The goal is a density of 2.3 g/cm³ for Si (diamond), with a tolerance of 0.1 g/cm³, and the setting we vary is the share of Si replaced by C. Each run is a PET-OMat-S calculation in UPET 0.3.1. Runs exist for 0, 37.5, 62.5, 87.5 and 100 %. Those are the only settings we can pick from.

We start at 37.5 % and get 2.9 g/cm³.

That's too high, but one run doesn't tell us which way to go, so we try 0 % next. It gives 2.3 g/cm³. This is close enough to the target of 2.3 g/cm³, and we can stop.